We look for the strain along [0001] under uniaxial stress that brings the volume per atom of MgZn3S4 (P3m1) to 19.719 Å³, to within 0.020 Å³, with PBEsol calculations run in VASP 6.6.1. No setting other than -3.6, -2.4, -1.2 and 0 % can be run.

We start at 0 % and obtain 20.037 Å³. The value so far is too high. Since stretching a crystal usually gives it more volume, the next setting is -1.2 %, which gives 19.928 Å³. The linear estimate from the last two runs is about -3.5 %, so the next run is at -3.6 %, the closest available setting: 19.724 Å³. That meets the target 19.719 Å³ within the tolerance. Search complete after three runs.